## Screening crystals that contain indium for a target band gap

Problem: which of 11 crystals that contain indium has a band gap of 3.04 eV, to within 0.10 eV? We calculate the band gap with PBEsol0 in the unnamed plane-wave code, one candidate at a time. Before the calculations, all structures were relaxed with a different method, PBE.

As a guide we use the mean atomic mass, known for all candidates and listed below.

| candidate | mean atomic mass (u) |
|---|---|
| ScGaInN3 (Imm2) | 45.3 |
| Sc3InN4 (Pmm2) | 38.2 |
| In2SiGeO7 (Cm) | 40.2 |
| Al3InN4 (Pm) | 31.5 |
| In3AsP2 (I-4m2) | 80.2 |
| Sc2AlInN4 (Cm) | 36.0 |
| In5As3P2 (Imm2) | 86.1 |
| In2MoO6 (P4_2/mnm) | 46.8 |
| ScGaInN3 (C2/m) | 45.3 |
| Ga3InN4 (Amm2) | 47.5 |
| InAu7O4 (C2/m) | 129.8 |

In earlier work on crystals that contain indium, crystals with a higher mean atomic mass mostly had a smaller band gap. We rely on this trend, within crystals that contain indium, to pick the next candidate.

The first candidate is In5As3P2, and its band gap comes out as 0.93 eV. With the value too low, the next choice is Al3InN4, which has a lower mean atomic mass of 31.5 u and gives 3.88 eV. From the last two results, a linear estimate gives a mean atomic mass of about 47.0 u. Among the crystals not yet calculated, In2MoO6 is closest with 46.8 u. Its result is 2.92 eV. As the value falls short of the target, the next candidate is chosen with a lower mean atomic mass. This is ScGaInN3 (Imm2) (45.3 u), which yields 2.75 eV. The value for ScGaInN3 (Imm2) departs from the target, contrary to the guide. The mean atomic mass is evidently not the only thing that matters, so we keep searching. With the value too low, the next choice is Sc3InN4, which has a lower mean atomic mass of 38.2 u and gives 3.00 eV. We have found the crystal we were looking for, after five runs.